Tuning the bulk modulus of Zn2CdHgS4 (Pm) by share of S replaced by Se

Calculations with MACE-MPA-0+D3(BJ) in MACE are used to find the share of S replaced by Se that gives Zn2CdHgS4 (Pm) a bulk modulus of 52.63 GPa, with a tolerance of 0.60 GPa. Runs are available at 0, 25, 50, 75 and 100 % and at no intermediate or further settings.

The first run, at 75 %, gives 54.69 GPa. The value is above the target, and the direction of change is not yet known, so a second run is done at 25 %, giving 60.86 GPa. A linear estimate based on the last two runs gives 92 %. This is rounded to the nearest available setting, 100 %, which gives 52.60 GPa. This is within the tolerance, so the search ends after three runs.